We are looking for a crystal with a volume per atom of 13.45 Å³, give or take 0.90 Å³, among 16 crystals of space group P3m1. Each candidate is calculated in turn with PET-OMat-S, using UPET. The mean atomic mass of every candidate is already known and is listed below.

```
candidate    mean atomic mass (u)
Mg2Zn4SeS5                     46
LiPSO                          21
TiSnPbC                        96
In2Ag2Bi                      131
Cd3Te2S                       104
Al3AsP2                        36
Al4Pt2Ru2Mo                    88
Ta2Nb3MoC6                     67
Cd7HgSe8                      101
Ca2AsCl                        48
Sn2PbTe2Se                    130
InCuAg                         95
AlGaIn2Sb4                    102
VGeSnC                         64
ZnCdSeS                        72
TiSi7C8                        21
```

Among crystals of space group P3m1, a higher mean atomic mass has mostly gone with a larger volume per atom in earlier results. The search uses this as a guide. We begin with Ca2AsCl. Its volume per atom is calculated as 30.48 Å³. Above target, hence a candidate with a lower mean atomic mass: LiPSO, with 21 u, giving 13.31 Å³. That is the one. Two runs in all.